## Looking through crystals of space group C2 for a suitable band gap

The task is to find which of 13 crystals of space group C2 comes to a band gap of 3.642 eV, allowing 0.200 eV. The candidates are calculated with PBE in GPAW 26.7.0, one at a time. Before these calculations, the crystal structures were relaxed with PBEsol, which is another method. The following table gives the mean atomic mass of all candidates, which is known beforehand.

\begin{tabular}{lr}
\hline
candidate & mean atomic mass (u) \\
\hline
Si5Ge6Pb & 65.3 \\
ScInSi2O7 & 29.8 \\
HfTiSi3Ge & 63.9 \\
Zr2HfTiSO7 & 46.1 \\
VInAs & 80.2 \\
HfSiO4 & 45.1 \\
Zn2Al3InSe8 & 68.4 \\
Ga2In4As5P & 83.7 \\
Li2TaNbO6 & 38.4 \\
AlGa3Ag4Te4Se4 & 93.4 \\
HfCoNiSi2 & 70.5 \\
Ti7CrCN3 & 36.8 \\
Ga3In2N5 & 50.9 \\
\hline
\end{tabular}

Earlier results for crystals of space group C2 show that those with a higher mean atomic mass mostly have a lower value of the band gap. This was used to guide the choice of candidates.

Zn2Al3InSe8 is calculated first, with a result of 1.815 eV. The result lies below the target, so Zr2HfTiSO7 is tried next, as its mean atomic mass is lower (46.1 u). It gives 1.929 eV. The value is too low. The next choice is therefore ScInSi2O7, which has a lower mean atomic mass of 29.8 u, and its result is 3.716 eV. This is within the tolerance of the target, so this crystal is the one that was looked for.